## Pressure needed for a chosen density in Cr3SnO8 (C2/m)

We look for the pressure at which Cr3SnO8 (C2/m) has a density of 5.596 g/cm³, within 0.010 g/cm³. The runs use PBEsol in VASP. The available settings are 0, 3, 6 and 9 GPa. No other settings can be run.

A first calculation at 0 GPa returns 5.566 g/cm³. The current value is too low, and pressure raises the density. We therefore try 6 GPa and get 5.706 g/cm³. Between 0 GPa and 6 GPa the value crosses the target. The next run, at 3 GPa, gives 5.637 g/cm³. Between 0 GPa and 3 GPa there is no further setting to try. Their results enclose the target of 5.596 g/cm³, yet neither meets the tolerance. The best is 0 GPa, at 5.566 g/cm³. A linear estimate puts the target at about 1.3 GPa.

Below is the full list of runs, in the order they were made.

<table>
<tr><th>pressure (GPa)</th><th>density (g/cm³)</th></tr>
<tr><td>0</td><td>5.566</td></tr>
<tr><td>6</td><td>5.706</td></tr>
<tr><td>3</td><td>5.637</td></tr>
</table>